The aim is to find the strain along [0001] under uniaxial stress at which AlBN2 (R3m) has a mean nearest-neighbour distance of 1.6510 Å, within 0.0005 Å. The mean nearest-neighbour distance is calculated with PBEsol in CP2K. The available settings are restricted to -1, -0.5, 0, +0.5 and +1 %.

The search starts at 0 %, which gives 1.6482 Å. +1 % is chosen next because the value so far is too low and stretching a crystal usually moves its atoms apart. It gives 1.6534 Å.

A straight line through the last two runs reaches the target at about +0.54 %. The nearest available setting is +0.5 %, which gives 1.6507 Å. That lies within the tolerance, so no further run is needed. Total: three runs.

For reference, the runs described above are listed below in order of execution.

| strain (%) | mean nearest-neighbour distance (Å) |
|---|---|
| 0 | 1.6482 |
| 1 | 1.6534 |
| 0.5 | 1.6507 |